Calculations with PBEsol in VASP 6.6.1 were used to find the pressure at which Cd4TeSeS2 (Pm) has a lattice parameter b of 4.2605 Å, within 0.0030 Å. No setting other than 0, 0.5, 1, 1.5 and 2 GPa is accessible to the calculations.

At 0.5 GPa, the first calculation gave 4.2732 Å. So far the result is too high. It is known that pressure usually shortens the lattice parameters. The search therefore moves to 1.5 GPa. There the value is 4.2479 Å.

Drawing a straight line through the last two results gives about 1.00 GPa for the target. The closest setting available, 1 GPa, gave 4.2601 Å. This meets the tolerance. In total, the search required three runs.

The runs described in this section are listed below in the order of execution.

\begin{tabular}{lr}
\hline
pressure (GPa) & b (Å) \\
\hline
0.5 & 4.2732 \\
1.5 & 4.2479 \\
1 & 4.2601 \\
\hline
\end{tabular}